Among 14 crystals that contain lanthanum, we seek one with a longitudinal speed of sound of 4.413 km/s within 0.090 km/s. The calculations use PBE as implemented in GPAW, one candidate at a time. The table below lists the known mean atomic mass of each candidate.

```
candidate,mean atomic mass (u)
Li2LaCd (Heusler),66.30
LaP (rock salt),84.94
LaHg (CsCl type),169.75
LaBi (rock salt),173.94
LaB6 (Pm-3m),29.11
LaPt2Sn (P4/mmm),161.94
LaS (rock salt),85.48
LaAs (rock salt),106.92
Li3LaAsP (P3m1),44.27
La2TiPbO6 (R-3),62.89
LaSb (rock salt),130.34
LaIn3 (Cu3Au type),120.84
LaSn2Pb (P4/mmm),145.88
LaSe (rock salt),108.94
```

Among crystals that contain lanthanum, those with a higher mean atomic mass mostly have a lower longitudinal speed of sound, according to earlier results. The search uses this trend. The search begins with LaSe. Its longitudinal speed of sound is 4.210 km/s. The value lies below the target, so we move to a lower mean atomic mass. LaAs has 106.92 u and gives 4.461 km/s. With 4.461 km/s, LaAs lies within the tolerance. The search ends after two runs.